### Setting the volume per atom of IrW (Pmma): a search over biaxial strain in the (001) plane

Calculations with PET-OMat-S in UPET 0.3.1 determine the biaxial strain in the (001) plane at which IrW (Pmma) has a volume per atom of 15.03 Å³, to within 0.02 Å³. The available settings are limited to -0.75, 0, +0.75 and +1.5 %.

Starting at 0 %, the calculation gives 15.19 Å³.

Current result: too high. Because stretching a crystal usually gives it more volume, the search moves to −0.75 %. Result: 15.04 Å³.

The target is 15.03 Å³, and this result is within tolerance. The search ends after two runs.